The task is to determine the share of S replaced by Te at which the Young's modulus of SrS (rock salt) reaches 63 GPa, within 1 GPa. This is addressed by calculations with PBEsol in VASP. Only the following settings can be evaluated: 0, 25, 50, 75 and 100 %.

At 75 %, the initial run gives 59 GPa. Since the result falls short of the target and the direction is not yet known, a further run is made at 100 %, giving 54 GPa. The linear estimate based on the last two runs is approximately 55 %. The closest setting that can be used is 50 %, and it yields 66 GPa. The target of 63 GPa lies between the results for the neighbouring settings 50 % and 75 %, but neither result is within the tolerance. The closest is 50 %, with 66 GPa. A straight line between the two results reaches the target at about 61 %.